Among 14 crystals of two elements, the aim is to find one whose Debye temperature is 223 K, within 10 K. Each candidate is calculated in turn with optB88-vdW using SIESTA. Earlier calculations provide the volume per atom for all candidates, shown in the table.

| candidate | volume per atom (Å³) |
|---|---|
| CdS (zinc blende) | 26.1 |
| InAs (zinc blende) | 30.0 |
| AlSb (zinc blende) | 30.6 |
| HfTe2 (Pa-3) | 30.1 |
| NiSn (CsCl type) | 16.3 |
| IrPb (P6/mmm) | 22.5 |
| GaN (zinc blende) | 11.9 |
| SnO2 (Pbcn) | 12.6 |
| TaTe4 (P4/mcc) | 31.2 |
| CdTe (zinc blende) | 36.1 |
| Al3Rh (Cu3Au type) | 14.8 |
| CdF2 (fluorite) | 13.6 |
| HgTe (wurtzite) | 36.6 |
| InP (zinc blende) | 26.9 |

For crystals of two elements, earlier results suggest that the Debye temperature is mostly lower where the volume per atom is larger. The choice of candidates follows this trend.

For the first candidate, TaTe4, the result is 186 K. The result is below the target. The next candidate, HfTe2, has a smaller volume per atom of 30.1 Å³ and gives 196 K. Since the value is too low, the search turns to a smaller volume per atom, choosing InAs (30.0 Å³). It gives 227 K. This is the crystal the search was looking for, found after three runs.